### Adjusting strain along [11-20] under uniaxial stress to reach a chosen electronic permittivity for AlCuS2 (P6_3/mmc)

This search looks for the strain along [11-20] under uniaxial stress giving AlCuS2 (P6_3/mmc) an electronic permittivity of 7.182, with a tolerance of 0.007. Each run is a PBEsol calculation in the unnamed code. Only -1.2, 0, +1.2 and +2.4 % are on offer as run settings.

The first run, at 0 %, gives 7.129. As the value is too low and a single run gives no direction, the next run is at +2.4 %. It comes out at 7.037. On a straight line through the last two results, the target would lie at about -1.4 %. The nearest setting to hand is -1.2 %. It gives 7.186. -1.2 % gives 7.186, close enough to 7.182. Search closed after three runs.